The question here is at which biaxial strain in the (010) plane the volume per atom of Li5BrCl4 (Immm) reaches 16.67 Å³, within 0.04 Å³. I answered it with PBEsol calculations in Quantum ESPRESSO. I could run the calculations only at the following settings: -1.2, 0, +1.2 and +2.4 %.

A first run at 0 % resulted in 16.96 Å³. The last result was too high, and because stretching a crystal usually gives it more volume, the following run used -1.2 %. It returned 16.69 Å³. This falls within the tolerance, and the search was complete.